We want the pressure at which LiScS2 (R-3m) has a minimum direct gap of 3.653 eV. A tolerance of 0.002 eV is allowed. The runs use HSE06 in VASP 6.6.1. Before these calculations, the structures had been relaxed with PBEsol. Runs are possible only at 0, 2, 4 and 8 GPa.

Starting at 0 GPa gives 3.666 eV. The first run used the setting at one end of the range, and its value came out too high. Only settings on one side remain, so 2 GPa is next. It gives 3.660 eV. The linear estimate from the last two runs is about 4.3 GPa. We take 4 GPa, the closest available setting. The result is 3.654 eV. The result lies within the tolerance, so the search is over.